**Adjusting the pressure to reach a wanted mean nearest-neighbour distance in Sc2Al2GaInN6 (C2)**

Exercise: find the pressure for which the mean nearest-neighbour distance of Sc2Al2GaInN6 (C2) equals 2.0830 Å to within 0.0020 Å. We use MACE-MPA-0, as implemented in MACE. The allowed settings are 0, 4, 8 and 16 GPa, and no others.

A first calculation at 0 GPa yields 2.1033 Å. The value so far is too high. We know that pressure usually brings the atoms closer together. This tells us which side to search. The next setting is 4 GPa, and it gives 2.0927 Å. A linear estimate from the last two runs gives about 7.7 GPa. The nearest setting we can use is 8 GPa. There the value is 2.0828 Å. The value matches the target within the tolerance. The search is complete after three runs.